The target is a longitudinal speed of sound of 5.562 km/s, with a tolerance of 0.100 km/s. There are 13 crystals of space group P-43m that contain arsenic to choose from. We calculate them one at a time, with MACE-MPA-0 in MACE.

Before we start, let us look at what is known. Earlier calculations provide the volume per atom of each candidate. The table lists them.

| candidate | volume per atom (Å³) |
|---|---|
| Ga3InAs4 | 25.3 |
| Al4SbAs3 | 24.7 |
| Y2Mg3As4 | 29.5 |
| In4Sb3As | 34.5 |
| B4AsP3 | 12.2 |
| GaAl3As4 | 23.5 |
| Al4AsP3 | 21.3 |
| Ga3BAs4 | 21.1 |
| Li4Mg4As3P | 19.5 |
| Ga4AsP3 | 21.5 |
| In4AsP3 | 27.4 |
| Ga4SbAs3 | 25.1 |
| Li4Zn4AsP3 | 16.3 |

Earlier work on crystals of space group P-43m that contain arsenic gives us a hint. If the volume per atom is larger, the longitudinal speed of sound is mostly lower. We follow this hint when choosing.

Let us begin with B4AsP3. Its longitudinal speed of sound is 9.251 km/s.

The target is lower than this. We move to a crystal with a larger volume per atom. That is Ga3InAs4, at 25.3 Å³. The result is 4.198 km/s.

By a straight line through the last two points, the target lies near 21.8 Å³ in volume per atom. Ga4AsP3 (21.5 Å³) is nearest and gives 5.615 km/s.

This crystal is the one we wanted. The search ends after three runs.